Finding the pressure at which Si5Ge6Pb (P3m1) has the desired density

The aim is to find the pressure at which the density of Si5Ge6Pb (P3m1) comes to 4.61 g/cm³, within 0.01 g/cm³. Calculations with BEEF-vdW in VASP are used for this. Calculations are possible at 0, 0.5, 1 and 1.5 GPa and at no other settings.

Starting at 0 GPa, the result is 4.57 g/cm³. It is known that pressure raises the density. With the current value too low, this points to 1 GPa as the next setting, which gives 4.64 g/cm³. The last two runs, joined by a straight line, point to about 0.57 GPa. At 0.5 GPa, the nearest setting available, the result is 4.61 g/cm³. This agrees with the target of 4.61 g/cm³ within the tolerance. The search stops.

For reference, the runs are collected in the following table in the order carried out.

| pressure (GPa) | density (g/cm³) |
|---|---|
| 0 | 4.57 |
| 1 | 4.64 |
| 0.5 | 4.61 |